I searched for the biaxial strain in its plane at which the calculated mean nearest-neighbour distance of BiSbTe3 (single layer) equals 3.056 Å within 0.001 Å. All runs used PBEsol in GPAW 26.7.0. I could run the calculations only at the following settings: 0, +0.8, +1.6 and +2.4 %.

A first run at +0.8 % resulted in 3.041 Å. The last result was too low, and because stretching a crystal usually moves its atoms apart, the following run used +2.4 %. It returned 3.056 Å. Since this value lies within the tolerance, no further runs were needed, and the search took two runs in total.